A wanted volume per atom within a set of crystals of space group P6_3/mmc

Which of these 8 crystals of space group P6_3/mmc has a volume per atom of 27.2 Å³, within 0.6 Å³? We calculate the volume per atom with r2SCAN in the unnamed code, one candidate at a time.

We do know one thing in advance: the mean atomic mass of each candidate, listed below.

| candidate | mean atomic mass (u) |
|---|---|
| BiSe2 | 122.31 |
| SiSe3 | 66.25 |
| PbP3 | 75.03 |
| SnTe | 123.16 |
| La | 138.91 |
| Sb | 121.76 |
| BeS | 20.54 |
| Te | 127.60 |

For crystals of space group P6_3/mmc, earlier results give a useful rule: the mean atomic mass and the volume per atom mostly rise together, so a higher mean atomic mass points to a larger volume per atom. We let this guide the search.

The search starts at BeS, and the volume per atom we obtain is 18.1 Å³. Since we are below the target, we move to a higher mean atomic mass. The candidate is SiSe3 (66.25 u), and it gives 25.4 Å³. A linear estimate from the last two results points to a mean atomic mass near 77.52 u. The closest remaining candidate is PbP3 (75.03 u), which gives 22.1 Å³. Here the rule of thumb fails: PbP3 takes us further from the target. The mean atomic mass alone does not decide the result, but we continue. We fell short, so next comes Sb, whose mean atomic mass of 121.76 u is higher. Its result is 27.1 Å³. This crystal meets the target of 27.2 Å³ within the tolerance, so it is the one we were looking for. The search took four runs.